We search 11 crystals of two elements for one with a density of 4.717 g/cm³, within 0.300 g/cm³, and calculate the density with MACE-MPA-0 in MACE for one candidate at a time.

The following table gives the known mean atomic mass for each candidate.

| candidate | structure | mean atomic mass (u) |
|---|---|---|
| Nb3Si | P4_2/n | 76.70 |
| Mg2Zn | P-62m | 38.00 |
| Ni3Sn | Cu3Au type | 73.70 |
| ZrTa | R-3m | 136.09 |
| SiO2 | Cmce | 20.03 |
| Sc5Ge3 | P6_3/mcm | 55.33 |
| Sc2O | I4_1/amd | 35.30 |
| InCo | R-3m | 86.88 |
| CoGe | P6_3/mmc | 65.78 |
| NbV | Cmmm | 71.92 |
| Ga7Te10 | R32 | 103.77 |

Among crystals of two elements, a higher mean atomic mass mostly goes with a higher density, according to earlier results. The search uses this to pick candidates. The first candidate is Sc2O, and its density comes out at 3.707 g/cm³. The last value lies below the target, so the next candidate needs a higher mean atomic mass. We choose Sc5Ge3 (55.33 u), which gives 4.522 g/cm³. The result identifies this crystal as the one sought, which completes the search.